A crystal with a specified defect formation energy from among tantalum vacancies in crystals that contain nitrogen

To find a crystal among 12 tantalum vacancies in crystals that contain nitrogen with a defect formation energy of 1.759 eV (within 0.200 eV), candidates were calculated one after another at the PBEsol level using VASP.

The following table collects the outward shifts of the neighbours of the candidates, which are known from earlier calculations.

| candidate | crystal structure | defect | mean outward shift of neighbours (Å) |
|---|---|---|---|
| TaWN2 | Imm2 | Ta vacancy, cell of 31 atoms | 0.05 |
| TaCrMo2N4 | P-6m2 | Ta vacancy, cell of 31 atoms | 0.04 |
| Ta4NbN5 | P-6m2 | Ta vacancy (site 2 of 2), cell of 39 atoms | 0.07 |
| TiTaNbN3 | P-6 | Ta vacancy, cell of 35 atoms | 0.09 |
| Ta3CN2 | Pmm2 | Ta vacancy (site 3 of 4), cell of 23 atoms | 0.12 |
| TaWMo2N4 | P2/m | Ta vacancy, cell of 31 atoms | 0.00 |
| TaNb2N3 | R32 | Ta vacancy, −1% biaxial strain in the (0001) plane, cell of 23 atoms | 0.12 |
| ZrTaN2 | P-6m2 | Ta vacancy, cell of 35 atoms | 0.12 |
| TaVN2 | P-6m2 | Ta vacancy, cell of 35 atoms | 0.09 |
| TiTa3Nb2N6 | Amm2 | Ta vacancy (site 3 of 3), cell of 23 atoms | 0.07 |
| Ti2TaN3 | P-3m1 | Ta vacancy, cell of 47 atoms | 0.01 |
| TaW2MoN4 | P3m1 | Ta vacancy, cell of 31 atoms | −0.24 |

Since earlier results for tantalum vacancies in crystals that contain nitrogen show that a larger outward shift of the neighbours mostly goes with a higher defect formation energy, the candidates are chosen with this in mind. The first candidate is the Ta vacancy in Ta3CN2, with a calculated defect formation energy of 6.560 eV. Being too high, this led us to a candidate with a smaller outward shift of the neighbours, namely the Ta vacancy in TaWMo2N4 (0.00 Å), for which the calculation gives 1.801 eV. With this result, the search has found the crystal it was looking for, after two runs.